A target density among crystals of space group R3m

The task is to find, among 15 crystals of space group R3m, a crystal with a density of 5.62 g/cm³, to within 0.20 g/cm³. Each candidate is calculated separately with PBE+D3(BJ) in GPAW 26.7.0.

Below, the candidates are listed with their known mean atomic mass.

| candidate | mean atomic mass (u) |
|---|---|
| InSbTe2S | 105 |
| CeZrS2O2 | 55 |
| TaVMo2O11 | 40 |
| TaSe2 | 113 |
| SnPbSb2 | 142 |
| BeSiTeC | 44 |
| AlGaTeSe2 | 76 |
| Mg2AsI | 63 |
| LiInPI | 70 |
| WSe2 | 114 |
| TaS2 | 82 |
| InBiTeSe2 | 122 |
| AlCuAsI | 73 |
| TaTe2 | 145 |
| Sb2TeSe2 | 106 |

For crystals of space group R3m, earlier results link a higher mean atomic mass to a higher density in most cases. The choice of candidates follows this rule.

We start with Mg2AsI and obtain a density of 3.39 g/cm³. Since the value is below the target, the next choice is InSbTe2S, whose mean atomic mass is higher at 105 u. The result is 6.19 g/cm³. We need a lower value and therefore a lower mean atomic mass. The next candidate, TaS2 (82 u), yields 7.25 g/cm³. The rule of thumb fails for TaS2, whose result moved away from the target. Since the mean atomic mass is not the only factor, we keep searching. Since the value is above the target, the next choice is AlCuAsI, whose mean atomic mass is lower at 73 u. The result is 5.38 g/cm³. Drawing a straight line through the last two results gives a mean atomic mass of about 74 u for the target. Next, then, is AlGaTeSe2 (76 u), with 5.54 g/cm³. This crystal is the one that was looked for, and the search ends.